**Strain along [11-20] under uniaxial stress as a means of setting the minimum direct gap of Ga2SeS (P3m1)**

The question addressed here is what strain along [11-20] under uniaxial stress gives Ga2SeS (P3m1) a minimum direct gap of 1.080 eV, allowing a deviation of 0.010 eV. It is answered by calculations with PBE+D3(BJ) in GPAW 26.7.0. Results can be obtained at -1, 0, +1 and +2 %, but not at intermediate or further settings.

The value obtained at 0 %, the starting point, is 0.993 eV.

As the value falls short of the target and the direction is not yet known, the next run is placed at -1 %. It gives 1.082 eV.

The result is within the tolerance, so no further runs are needed. The search required two runs in total.